The question is which of 9 crystals of space group I-4 that contain sulfur has an effective electron mass of 0.195 mₑ, within 0.010 mₑ. The effective electron mass is calculated one candidate at a time with r2SCAN in VASP 6.6.1.

Earlier calculations provide one band gap per candidate. The table lists these values.

```
candidate  band gap (eV)
Ga2CuAuS4          0.809
SiGeS4             2.802
In4SeC2S           0.791
Al2CdS4            3.385
LiSiBS4            3.461
MgCd4S5            1.988
In2CdS4            2.020
Ga2CdS4            2.737
Ga2AgAuS4          0.905
```

Earlier results indicate a rule for crystals of space group I-4 that contain sulfur. Those with a larger band gap mostly show a larger effective electron mass. The search relies on this rule.

Candidate one is In2CdS4. Its calculated effective electron mass is 0.216 mₑ.

The target is lower than this result. A candidate with a smaller band gap is therefore chosen. MgCd4S5, at 1.988 eV, gives 0.191 mₑ.

This matches the target of 0.195 mₑ within the tolerance. It is the crystal that was sought.